**Which biaxial strain in the (11-20) plane gives Si4GeSn5 (R3m) the wanted density**

For Si4GeSn5 (R3m), the biaxial strain in the (11-20) plane is changed until the density comes to 4.70 g/cm³, within 0.01 g/cm³. Method: PET-MAD-S 1.6. Program: UPET. Runs are available only at -2, -1, 0, +1 and +2 %.

Starting at -2 % gives 4.82 g/cm³. The value so far is too high. Since stretching a crystal usually lowers its density, the next setting is 0 %. It gives 4.70 g/cm³. That is close enough to 4.70 g/cm³. Search done after two runs.